**The density of MgZnO2 (P4/mmm) as a function of the strain along [110] under uniaxial stress**

Which strain along [110] under uniaxial stress brings the density of MgZnO2 (P4/mmm) to 5.05 g/cm³, within 0.01 g/cm³, was established by successive PBE calculations with SIESTA. Calculations are available only at -3, -1.5, 0, +1.5 and +3 %, so the search is confined to these settings.

Starting at -1.5 %, the calculation gives 5.10 g/cm³. Because stretching a crystal usually lowers its density, a result that is too high points to the side of the range where +1.5 % lies, and the run at that setting gave 5.04 g/cm³. This is close enough to the target of 5.05 g/cm³, and the search ended after two runs. Interpolated between the runs, the setting for exactly 5.05 g/cm³ lies at about +1.00 %.